This section determines the biaxial strain in the (0001) plane at which Si3N4 (P6_3/m) has a minimum direct gap of 5.822 eV, within 0.010 eV, using HSE06 in VASP 6.6.1. All calculations use structures relaxed beforehand with PBEsol. For this search, the permitted settings are -1.6, -0.8, 0, +0.8 and +1.6 % and no others.

At 0 %, the first run gives 6.004 eV.

Too high so far. A single run cannot show the direction, so the next run is at +0.8 %, which gives 6.065 eV.

According to a straight line through the last two runs, about -2.39 % should meet the target. The run at -1.6 %, the closest setting, gives 5.822 eV.

The target of 5.822 eV is met within the tolerance, and no further runs are needed.